In2AsP (P-4m2): the biaxial strain in the (001) plane that gives a chosen in-plane stress

At which biaxial strain in the (001) plane does the in-plane stress of In2AsP (P-4m2) come to 0.70 GPa? The tolerance is 0.10 GPa. Runs are done with GFN1-xTB in tblite. Calculations can be done for -2.4, -1.2, +1.2 and +2.4 % and for no other settings.

Starting point: -1.2 %. Result: -0.75 GPa. More stretching needs more tensile stress. The value so far is too low. So +2.4 % is tried next. It gives 1.40 GPa.

By a straight line through the last two results, the target lies near +1.2 %. +1.2 % is the closest setting available. It yields 0.71 GPa. The value is within the tolerance. The target was 0.70 GPa. Runs made: three runs.